The volume per atom of NbB2 (P6/mmm) is to reach 9.263 Å³ within 0.010 Å³. The pressure needed is found by calculations with PBE in Quantum ESPRESSO 7.5. Calculations can be run at 0, 2.5, 5 and 10 GPa and at no other settings.

The first run, at 5 GPa, gives 9.114 Å³. The value so far is too low. Since pressure lowers the volume per atom, the next setting is 2.5 GPa, which gives 9.190 Å³. A straight line through the last two results points to about 0.1 GPa. The nearest setting, 0 GPa, gives 9.269 Å³. The search is complete after three runs, as this result lies within tolerance.

The runs described above, in order:

```
pressure (GPa)  volume per atom (Å³)
5                              9.114
2.5                            9.190
0                              9.269
```